Among 11 crystals that contain oxygen, one is sought whose effective electron mass lies within 0.030 mₑ of 0.467 mₑ. The effective electron mass is obtained candidate by candidate from PBE+D3(BJ) calculations in CP2K 2026.2.

Earlier calculations give the band gap of every candidate, as set out in the following table.

```
candidate,band gap (eV)
GaInCdO4 (R3m),0.59
Si2GeSnO8 (P1),3.21
MgZnCd2Sn4O12 (R3),1.24
Mg4ZnO5 (I4/m),3.01
Li2CdGeO4 (C2/m),1.85
ZnSiO3 (Cm),0.98
CsO (Immm),1.69
La2O3 (P-3m1),3.84
Li2MgGeO4 (C2/m),3.27
AuBiH4O4 (P2/m),2.12
ZnSn5O6 (Pmm2),0.44
```

In earlier results for crystals that contain oxygen, those with a larger band gap have mostly shown a larger effective electron mass. The search makes use of this. The search begins with La2O3, which gives 0.955 mₑ. The value lies above the target, so CsO, whose band gap of 1.69 eV is smaller, is calculated next, giving 0.485 mₑ. The crystal sought is CsO: its value of 0.485 mₑ meets the target of 0.467 mₑ, reached after two runs.